The band gap of ZrZnN2 (P3m1) is to reach 1.7 eV, within 0.1 eV, by choice of the share of Zr replaced by Ti. Runs use r2SCAN in the unnamed code. No settings other than 0, 33.3, 66.7 and 100 % are available for runs.

Starting at 0 % gives 2.5 eV. Run one, at the limit of the range, gave too high a value, which leaves the settings on one side. Of these, 66.7 % is next and yields 1.7 eV. The result is within the tolerance, and the search stops.